At which biaxial strain in the (0001) plane does Li2TaNbO6 (R3) attain a mean nearest-neighbour distance of 1.9422 Å, within 0.0020 Å? SevenNet-0 calculations in SevenNet address this. Runs are available at -2, -1, 0, +1 and +2 % and at no intermediate values.

A first calculation at 0 % returns 1.9500 Å. Because stretching a crystal usually moves its atoms apart, a result that is too high points to -2 % as the next setting. This run gives 1.9353 Å. Linear estimation from the last two points suggests about -1.1 %, so -1 % is run next, yielding 1.9424 Å. Agreement with the target of 1.9422 Å is within the tolerance, which concludes the search after three runs.